Strain along [001] under uniaxial stress as a control parameter for the density of IrO2 (rutile)

Calculations at the LDA level with SIESTA 5.4.2 were used to find the strain along [001] under uniaxial stress for which the density of IrO2 (rutile) equals 12.02 g/cm³ to within 0.01 g/cm³. Runs can be performed only at the settings -2, -1, 0, +1 and +2 %, and no intermediate values are accessible.

The search was started at 0 %, where 12.09 g/cm³ was found. The value obtained so far was too high. Since stretching a crystal usually lowers its density, the search moved to +1 %, which gave 12.06 g/cm³. A linear estimate from the previous two runs suggests +2.3 %. Accordingly, +2 % was chosen as the nearest available setting, yielding 12.02 g/cm³. This result agrees with the target within the tolerance, so that no further runs were required.